# Searching among crystals that contain potassium for a chosen band gap

The aim is to find which of 10 crystals that contain potassium has a band gap of 1.2 eV, within 0.2 eV. The band gap is calculated for one candidate at a time, with B3LYP in VASP 6.6.1. The geometries used here come from an earlier relaxation with PBEsol.

The candidates and their known mean atomic masses are listed below.

<table>
<tr><th>candidate</th><th>mean atomic mass (u)</th></tr>
<tr><td>KC (Immm)</td><td>25.55</td></tr>
<tr><td>KSrSiO3F (P-6m2)</td><td>31.69</td></tr>
<tr><td>K3Cu3As2 (R-3m)</td><td>57.22</td></tr>
<tr><td>KSrCO3F (P-6m2)</td><td>29.39</td></tr>
<tr><td>K3Cu3Sb2 (R-3m)</td><td>68.93</td></tr>
<tr><td>K2BiSbF12 (Cmmm)</td><td>39.81</td></tr>
<tr><td>K3Bi (Fm-3m)</td><td>81.57</td></tr>
<tr><td>K2SiI5Br (I4mm)</td><td>91.19</td></tr>
<tr><td>KLaTiO4 (P4/nmm)</td><td>41.41</td></tr>
<tr><td>KSrGeO3F (P-6m2)</td><td>38.05</td></tr>
</table>

For crystals that contain potassium, earlier results link mean atomic mass and band gap. Those with a higher mean atomic mass mostly have a smaller band gap. This relation guides the choice.

The search starts with KC, which gives 5.0 eV. The result is above the target. The next candidate, K3Bi, has a higher mean atomic mass of 81.57 u and gives 1.2 eV. The search concludes with K3Bi. Its result of 1.2 eV meets the target of 1.2 eV.